At which biaxial strain in the (0001) plane does the mean nearest-neighbour distance of KAlSiO4 (P6_3) come to 1.845 Å, within 0.001 Å? Calculations with PBE, run in SIESTA, are used to settle this. No runs can be made between the listed settings, which are -2, -1, 0, +1 and +2 %.

The initial run is made at 0 % and returns 1.849 Å. It is known that stretching a crystal usually moves its atoms apart. With the value so far too high, the workflow continues on the side this indicates and calculates −2 %, which yields 1.840 Å. Drawing a straight line through the two most recent results puts the target near −0.9 %, so the next run uses the closest available setting, −1 %, and obtains 1.845 Å. The result is within the tolerance, so the workflow accepts it and stops the search.